The 9 crystals that contain sulfur considered here are calculated one at a time with PET-OMat-S in UPET 0.3.1, until one gives a Debye temperature of 168.5 K within 9.0 K.

Values of the mean nearest-neighbour distance from earlier calculations are given for each candidate in the table below.

| candidate | structure | mean nearest-neighbour distance (Å) |
|---|---|---|
| Rb4MoS4 | P-43m | 2.7866 |
| Zn2Hg3Se2S3 | Cm | 2.4559 |
| MgZnCd2S4 | P3m1 | 2.4636 |
| ZnCuS2 | P3m1 | 2.2976 |
| CdAg2SnTe3S | Cm | 2.6441 |
| ZnBe3SeS3 | R3m | 2.1656 |
| CdCu2SiS4 | Ama2 | 2.2285 |
| GaFe4S8 | F-43m | 2.2381 |
| Ni2SeS | R3m | 2.2907 |

Earlier results for crystals that contain sulfur show that those with a larger mean nearest-neighbour distance mostly have a lower Debye temperature. This guides the choice of candidate.

The search begins with ZnBe3SeS3, which gives 505.4 K. The value lies above the target, so Rb4MoS4, whose mean nearest-neighbour distance of 2.7866 Å is larger, is calculated next, giving 157.3 K. The value lies below the target, so CdAg2SnTe3S, whose mean nearest-neighbour distance of 2.6441 Å is smaller, is calculated next, giving 158.5 K. The result falls short of the target. The next candidate is therefore MgZnCd2S4, whose mean nearest-neighbour distance is smaller at 2.4636 Å, and it yields 263.2 K. Outcome: no match found. The results gathered, taken together with the rule that steered the search, place the mean nearest-neighbour distance of the wanted crystal between 2.4636 Å and 2.6441 Å. No remaining candidate has a mean nearest-neighbour distance in that interval. Closest result: CdAg2SnTe3S, with 158.5 K.